### Which of the crystals of the Cu3Au type meets the maximum zone-centre phonon frequency without LO shift requirement

Out of 9 crystals of the Cu3Au type, one with a maximum zone-centre phonon frequency without LO shift of 215.0 cm⁻¹ is wanted, within 4.0 cm⁻¹. The maximum zone-centre phonon frequency without LO shift of each candidate is calculated separately, with PBEsol in VASP. The known mean atomic mass of all candidates is listed below.

<table>
<tr><th>candidate</th><th>mean atomic mass (u)</th></tr>
<tr><td>LaHg3</td><td>185.2</td></tr>
<tr><td>Au3Pb</td><td>199.5</td></tr>
<tr><td>NaIn3</td><td>91.9</td></tr>
<tr><td>Sc3In</td><td>62.4</td></tr>
<tr><td>TiPt3</td><td>158.3</td></tr>
<tr><td>AlIn3</td><td>92.9</td></tr>
<tr><td>ZrRh3</td><td>100.0</td></tr>
<tr><td>GaAg3</td><td>98.3</td></tr>
<tr><td>TaPt3</td><td>191.5</td></tr>
</table>

For crystals of the Cu3Au type, earlier results indicate that the maximum zone-centre phonon frequency without LO shift is mostly lower where the mean atomic mass is higher. The choice of candidates follows this trend. First, TiPt3 is calculated, giving 178.0 cm⁻¹. Since the value is too low, the next choice is ZrRh3, with a lower mean atomic mass of 100.0 u. The result is 216.6 cm⁻¹. This is the crystal the search was looking for.